Which pressure gives FeSe2 (Pnnm) a lattice parameter b of 5.6861 Å? The tolerance is 0.0040 Å. Runs with r2SCAN in GPAW settle this. The permitted settings are 0, 2, 4 and 6 GPa. Runs at other settings are not possible.

A first calculation at 0 GPa yields 5.7636 Å. The value so far is too high. It is known that pressure usually shortens the lattice parameters. The next setting is chosen on the side this points to. That setting is 4 GPa. It gives 5.7100 Å. By a linear estimate, the target lies near 5.8 GPa. The next run uses 6 GPa, which is nearest. It gives 5.6860 Å. This lies within the tolerance, and the search ends.